Setting the pressure to obtain a given mean nearest-neighbour distance for Ir (hcp)

The aim is to find the pressure that brings the mean nearest-neighbour distance of Ir (hcp) to 2.674 Å within 0.002 Å. We calculate this with LDA in SIESTA 5.4.2. We compute this quantity only at 0, 5, 10, 15 and 20 GPa.

The first run, at 0 GPa, gives 2.694 Å. With the current value too high, we turn to 5 GPa, because pressure usually brings the atoms closer together. This run yields 2.683 Å. Drawing a straight line through the two latest results places the target at about 9.1 GPa. At the nearest setting, 10 GPa, we find 2.673 Å. With this value inside the tolerance around the target of 2.674 Å, the search concludes.